The question is which of 15 crystals of space group I-4m2 has a formation energy of -1.057 eV/atom, within 0.100 eV/atom. I calculated the formation energy for one candidate at a time, with r2SCAN in the unnamed code.

I looked up the volume per atom for each candidate in earlier calculations. The table below lists them.

| candidate | volume per atom (Å³) |
|---|---|
| Al2CuAsTe2 | 25.8 |
| LuScNb2O8 | 13.5 |
| LaTaSi2O8 | 11.8 |
| MgHg4Te5 | 35.2 |
| Cd2HgSe2S | 27.9 |
| ZrPtRuSi2 | 15.6 |
| GeBiSbTe4 | 32.6 |
| TiWO4 | 10.9 |
| CsRbCuBr4 | 39.2 |
| Al3Ga5N8 | 11.0 |
| Y2CuPSe2 | 28.2 |
| VWO4 | 10.3 |
| Ga3As2P | 21.9 |
| Ta2Bi3N3O4 | 13.7 |
| Ga3BiAs2 | 25.6 |

The choice was guided by earlier results for crystals of space group I-4m2. In those, a larger volume per atom mostly came with a higher formation energy. The first candidate is Ga3As2P. Its formation energy comes out as -0.472 eV/atom. The result is above the target. I moved to a crystal with a smaller volume per atom, ZrPtRuSi2 with 15.6 Å³. It comes out at -0.927 eV/atom. The linear estimate from the last two results points to a volume per atom near 13.8 Å³. The closest remaining candidate is Ta2Bi3N3O4, with 13.7 Å³. Its result is -0.991 eV/atom. So this is the crystal that meets -1.057 eV/atom.